At which pressure does ZrHfGe2O8 (Pmm2) attain a minimum direct gap of 0.95 eV (tolerance 0.01 eV)? This is addressed with LDA calculations performed in SIESTA. Crystal structures were relaxed beforehand with PBE+D3(BJ). Calculations are available only at the following settings: 0, 2, 4 and 8 GPa.

The first run, at 0 GPa, gives 0.89 eV. An extreme setting was tried first. Its result was too low, which leaves only the settings on one side of it. Of these, 2 GPa is run next and gives 0.95 eV. As this is within tolerance of the target value, no further runs are needed.